Looking among crystals of three elements for one with the wanted longitudinal speed of sound

Among 12 crystals of three elements, I looked for one with a longitudinal speed of sound of 4.998 km/s to within 0.200 km/s. The calculations were done with LDA in GPAW 26.7.0, one candidate at a time. For every candidate the mean atomic mass is already available, as shown in the following table.

```
candidate,structure,mean atomic mass (u)
Y4As2S3,P-6m2,66.85
TiSiSe,P4/nmm,51.64
MgHgS2,P-4m2,72.25
SrTiO3,cubic perovskite,36.70
BaTiO3,R3m,46.64
Li6H5F,C2/m,5.47
HfPtSi,half-Heusler,133.89
MgAgSn,half-Heusler,83.63
HgCdTe2,P-4m2,142.05
TiCoAs,half-Heusler,60.57
TiNiGe,half-Heusler,59.73
ZrVC2,P4/mmm,41.55
```

For crystals of three elements, earlier results suggest that the mean atomic mass and the longitudinal speed of sound mostly move in opposite directions: a higher mean atomic mass tends to mean a lower longitudinal speed of sound. I chose the candidates with this in mind.

Starting with TiCoAs, the result was 6.737 km/s. That is too high, so the next candidate has a higher mean atomic mass: MgAgSn, with 83.63 u. It gave 4.072 km/s. From the two latest results, a straight line suggests a mean atomic mass of roughly 75.62 u. Among the remaining candidates, MgHgS2 is closest with 72.25 u. Its result was 4.076 km/s. The value is too low, so the next choice was Y4As2S3, whose mean atomic mass is lower at 66.85 u. It came out at 5.050 km/s. That matches the target of 4.998 km/s within the tolerance, so this is the crystal I was looking for. It took four runs to find it.